# Films that contain tin: selection by work function

The task is to find which of 9 films that contain tin has a work function of 2.63 eV, within 0.01 eV. Single-candidate runs with PBE in GPAW 26.7.0 are used.

Earlier calculations give the following values of the mean nearest-neighbour distance for the candidates.

```
candidate       crystal structure    film  mean nearest-neighbour distance (Å)
ScAuSn(110)          half-Heusler   6.9 Å                                 2.80
ZnSnN2(11-20)               P-6m2   7.4 Å                                 2.07
MnGeSn(100)                P4/nmm  10.8 Å                                 2.58
CoSn(10-10)                P6/mmm   6.1 Å                                 2.54
Cu2AgSn(010)               P2_1/m   9.0 Å                                 2.67
CdCu2Sn(11-20)              P-6m2   6.3 Å                                 2.58
AgSn2(111)               fluorite   3.9 Å                                 2.90
Ba2Sn(010)                   Pnma   8.5 Å                                 3.42
SnGeSiC(11-20)                R3m   5.7 Å                                 2.07
```

Trend for films that contain tin from earlier results: larger mean nearest-neighbour distance, mostly smaller work function. The search follows this trend. The search begins with ScAuSn(110), for which the calculated work function is 4.34 eV. Above target, so the next choice is Ba2Sn(010), with a larger mean nearest-neighbour distance of 3.42 Å. It yields 2.63 eV. This crystal satisfies the tolerance for the target value 2.63 eV, which ends the search after two runs.